Calculations with PBE, performed in SIESTA 5.4.2 for one candidate at a time, are used to find which of 14 films that contain cobalt has a work function of 4.453 eV to within 0.040 eV. For each candidate, the mean nearest-neighbour distance is available from earlier calculations. The values are as follows.

| candidate | crystal structure | film | mean nearest-neighbour distance (Å) |
|---|---|---|---|
| Cr3Co5W2(110) | – | 9 Å, W at the surface | 2.459 |
| CrCo(110) | – | 9 Å, Cr at the surface | 2.419 |
| CoNiSiGe(001) | P2_1 | 9.2 Å | 2.347 |
| AlCoPtIr(110) | – | 8 Å, Pt at the surface | 2.513 |
| AlCoIrGe(110) | – | 8 Å, Ge at the surface | 2.515 |
| Co3Pt2Si(110) | – | 11 Å, Si at the surface | 2.545 |
| Hf2FeCoSi2(110) | – | 8 Å, Fe at the surface | 2.404 |
| AlCo2Ni(100) | I4/mmm | 3.6 Å | 2.393 |
| CoNi2CuPt(001) | – | 12 Å, Pt at the surface | 2.455 |
| ZrCo2Si2(100) | I4/mmm | 5.6 Å | 2.347 |
| CoPt(110) | – | 11 Å, Pt at the surface | 2.602 |
| CoCu2(001) | I4/mmm | 16.5 Å | 2.494 |
| CoNi2CuIr(001) | – | 12 Å, Ir at the surface | 2.454 |
| Fe2CoNi(110) | P4/mmm | 6.1 Å | 2.414 |

Earlier results for films that contain cobalt show that those with a larger mean nearest-neighbour distance mostly have a larger work function. This guides the choice of candidates.

The first candidate is Cr3Co5W2(110), with a calculated work function of 4.295 eV.

This is too low, so a crystal with a larger mean nearest-neighbour distance is taken next. The choice is CoCu2(001), with a mean nearest-neighbour distance of 2.494 Å, and it gives 4.481 eV.

The search among the crystals is therefore complete, with this crystal meeting the target of 4.453 eV.